A search was undertaken among 8 films that contain oxygen for an electron affinity of 2.22 eV, within 0.07 eV. Candidates are treated individually, with HSEsol in VASP. Before the present calculations, PBEsol had been used to relax the crystal structures.

The table below records the band gap of the candidates, taken from earlier calculations.

| candidate | crystal structure | film | band gap (eV) |
|---|---|---|---|
| Bi2SeO2(100) | I4/mmm | 7.7 Å | 2.1 |
| TiSiO4(010) | Cmmm | 9.5 Å | 1.9 |
| LaTaO4(110) | C2/m | 7.7 Å | 5.7 |
| Y6Sc3Al3Se4O14(11-20) | – | 8 Å, Se at the surface | 3.7 |
| ZnO(001) | rock salt | 8.5 Å | 2.4 |
| GaCuO2(11-20) | P6_3/mmc | 4.5 Å | 2.0 |
| KBrO3(11-20) | R3m | 14.8 Å | 5.3 |
| Al2CO(11-20) | P-6m2 | 8.6 Å | 3.2 |

Within films that contain oxygen, earlier results suggest that the electron affinity is mostly smaller where the band gap is larger. The candidates are chosen with this in mind. The first candidate is GaCuO2(11-20), whose electron affinity comes out as 3.64 eV. Because the result is too high, a candidate with a larger band gap followed, namely Al2CO(11-20) with 3.2 eV. The calculated value is 2.52 eV. The last two results, taken on a straight line, point to a band gap of approximately 3.5 eV. This is best matched among the remaining crystals by Y6Sc3Al3Se4O14(11-20), with 3.7 eV. The result was 3.73 eV. For Y6Sc3Al3Se4O14(11-20), the rule of thumb did not hold: the result moved away from the target. Evidently more than the band gap is involved, and the search proceeds. As the value is too high, the search moved to a larger band gap, taking KBrO3(11-20) (5.3 eV). The outcome was 2.21 eV. As this agrees with the target of 2.22 eV, the crystal in question is the one sought, found after four runs.